Calculations with LDA in SIESTA were used to establish the thickness of a film with (100) faces at which K2S3 (Cmc2_1) attained a band gap of 1.295 eV, with a tolerance of 0.020 eV. Prior to these calculations, the structures were relaxed with HSE06. The grid of settings comprised 3.6, 7.2, 10.8 and 14.3 Å only.

The initial setting was 10.8 Å, giving 1.357 eV. The result exceeded the target. With only one point available, the direction of change was unknown, and a further run at 3.6 Å gave 1.719 eV. Since the previous step went the wrong way, a run at 14.3 Å, on the opposite side, was carried out. It yielded 1.284 eV. The result met the target of 1.295 eV within the tolerance, so no further runs were made.